This entry determines the thickness of a film with (100) faces at which Al2O3 (C2/m) attains an electron affinity of 2.779 eV, within a tolerance of 0.010 eV. The calculations use PBE+D3(BJ) and were run in CP2K. All structures used here were first relaxed with PBEsol. Only the settings 5.7, 11.5, 17.2 and 22.9 Å are accessible to calculation.

The initial run is made at 11.5 Å. It gives 2.616 eV. The result lies below the target. To establish which way to move, a second run is made at 5.7 Å, yielding 2.779 eV. This value lies within the tolerance, so no further runs are needed.